One candidate at a time, LDA calculations in CP2K give the minimum direct gap of 10 crystals that contain gallium, with the aim of reaching 1.941 eV within 0.090 eV. Earlier calculations provide the volume per atom for every candidate, as listed in the table.

| candidate | structure | volume per atom (Å³) |
|---|---|---|
| Al3Ga5As8 | Cm | 22.3 |
| Ga2CuPS2 | I-4m2 | 18.5 |
| Al2Ga3InP6 | P3m1 | 20.6 |
| Ga8Te3Se3S2 | P3m1 | 25.0 |
| Al4Ga4P7N | Cm | 18.6 |
| Al2Ga2As3P | R3m | 21.7 |
| ScGaN2 | P3m1 | 12.5 |
| GaAl3N4 | I-42m | 10.4 |
| Al2GaSb3 | P3m1 | 28.2 |
| Al2Ga2SbP3 | Pm | 21.7 |

Since earlier results for crystals that contain gallium show that those with a larger volume per atom mostly have a smaller minimum direct gap, the volume per atom of each candidate offered a guide to where its minimum direct gap would lie. Ga2CuPS2 is calculated first. Its minimum direct gap is 0.369 eV. With the value too low, a candidate with a smaller volume per atom follows. GaAl3N4, whose volume per atom is 10.4 Å³, gives 3.382 eV. A straight line through the last two results puts the target at a volume per atom of about 14.3 Å³. Of the candidates left, ScGaN2 comes nearest (12.5 Å³), and it gives 2.377 eV. The search stops without a match. Based on the values obtained so far, a suitable crystal would need a volume per atom from 12.5 Å³ to 18.5 Å³, and no remaining candidate has one in that range. Of the crystals computed, ScGaN2 came nearest, with 2.377 eV.